Finding the strain along [001] under uniaxial stress that gives GaAlN2 (P-4m2) a target volume per atom

Question: at which strain along [001] under uniaxial stress does the volume per atom of GaAlN2 (P-4m2) reach 10.91 Å³, within 0.01 Å³? Calculations with PET-MAD-S 1.6+D3(BJ) in UPET 0.3.1 answer it. Runs are available only at -3, -1.5, 0, +1.5 and +3 %.

The first run is at 0 %. It gives 10.80 Å³.

The value is too low, and stretching a crystal usually gives it more volume. So +3 % comes next. It gives 10.91 Å³. This meets the target of 10.91 Å³. No further runs.